# Tuning the density of Nb4N5 (I4/m) through the share of Nb replaced by V

Our task concerns Nb4N5 (I4/m). We look for the share of Nb replaced by V at which its density is 7.2 g/cm³, within 0.1 g/cm³. The calculations use r2SCAN and run in VASP. Keep in mind that only a few settings are available. They are 0, 25, 50, 75 and 100 %.

First we try 25 %. We obtain 6.8 g/cm³.

The target is higher than this. With only one run, the direction is unknown. So we also calculate at 0 %, which yields 7.2 g/cm³. This result is within the tolerance. No more runs are needed.